The aim here is to identify, among 12 crystals of space group Amm2, a crystal whose transverse speed of sound equals 1.625 km/s within 0.100 km/s. Candidates are calculated one after another with PET-OMat-S in UPET 0.3.1.

The candidates, together with their mean nearest-neighbour distances from earlier calculations, are listed below.

| candidate | mean nearest-neighbour distance (Å) |
|---|---|
| Fe6CoPt | 2.4880 |
| Na4Au2SbAs | 2.8358 |
| InAgSe2 | 2.6225 |
| VWSi2Ge2 | 2.6248 |
| ThLa2Cd3Ir3 | 2.9205 |
| Fe2CoNi2Pd3 | 2.5903 |
| Ca2CuGe | 2.7189 |
| GdYGe2 | 2.8504 |
| TaNb2CN2 | 2.2435 |
| Ta2V3CN4 | 2.1324 |
| Ni3Pd2IrSi3 | 2.3483 |
| YPdC2 | 1.8724 |

For crystals of space group Amm2, earlier results suggest that a larger mean nearest-neighbour distance usually accompanies a lower transverse speed of sound, and the candidates are chosen with this in mind. The search begins with Ta2V3CN4, whose transverse speed of sound is calculated to be 4.750 km/s. Since the value exceeds the target, the next candidate should have a larger mean nearest-neighbour distance. The choice falls on ThLa2Cd3Ir3 (2.9205 Å), which gives 1.633 km/s. Accordingly, this is the crystal that was looked for, and no further candidates need be examined.